# Adjusting thickness of a film with (11-20) faces to reach a chosen electron affinity in CdS (wurtzite)

The aim of this search is to find the thickness of a film with (11-20) faces at which the electron affinity of CdS (wurtzite) reaches 4.463 eV, within 0.020 eV. Each setting is checked by a calculation with PBEsol in GPAW 26.7.0. Calculations are limited to a fixed set of settings, namely 6.2, 8.3, 10.3 and 12.4 Å.

Starting at 8.3 Å, the workflow obtains 4.285 eV. As the result is too low and the direction of change is not yet known, the workflow tries 12.4 Å next and obtains 4.463 eV. With this, the target of 4.463 eV is met within the tolerance, and no further runs are needed.